### Crystals that contain platinum: screening for a target formation energy

Among 14 crystals that contain platinum, we look for a formation energy of -0.143 eV/atom within 0.030 eV/atom, running LDA calculations in SIESTA 5.4.2 for one candidate at a time. Earlier calculations provide the mean nearest-neighbour distance of each candidate, listed below.

| candidate | structure | mean nearest-neighbour distance (Å) |
|---|---|---|
| CdNiPt2 | C2/m | 2.6431 |
| CoPtSiGe | P4mm | 2.3538 |
| Pt2SiGe | Pmn2_1 | 2.4587 |
| TaPtAs2Cl2 | Pm | 2.4810 |
| PdPtSiGe | Pmn2_1 | 2.4614 |
| Ni2PdPtSi4 | Pm | 2.3054 |
| PtRu | WC type | 2.6819 |
| Ni3PtSi3Ge | Pm | 2.3052 |
| VPdPt | Pmmn | 2.6344 |
| ZrPtSi2 | Pmn2_1 | 2.5606 |
| InNiPt2 | C2/m | 2.6583 |
| Au3PtIr2 | P4mm | 2.7092 |
| CoPt3Si3Ge | Pm | 2.3523 |
| Pd3Pt3Si2 | Pmmm | 2.6772 |

For crystals that contain platinum, earlier results show that the formation energy mostly rises with the mean nearest-neighbour distance, with a larger mean nearest-neighbour distance giving a higher formation energy. This steers the search.

Our first calculation, for PdPtSiGe, yields a formation energy of -0.555 eV/atom.

To bring the value up, we take PtRu, a crystal with a larger mean nearest-neighbour distance of 2.6819 Å. The result is 0.121 eV/atom.

A linear estimate from the last two results suggests a mean nearest-neighbour distance of roughly 2.5958 Å. The closest remaining candidate is ZrPtSi2, with 2.5606 Å, whose calculation yielded -0.796 eV/atom.

The linear estimate through the last two points is a mean nearest-neighbour distance of 2.6470 Å. The nearest candidate still open is CdNiPt2, with 2.6431 Å. The result is -0.133 eV/atom.

This crystal meets the criterion, and the search closes.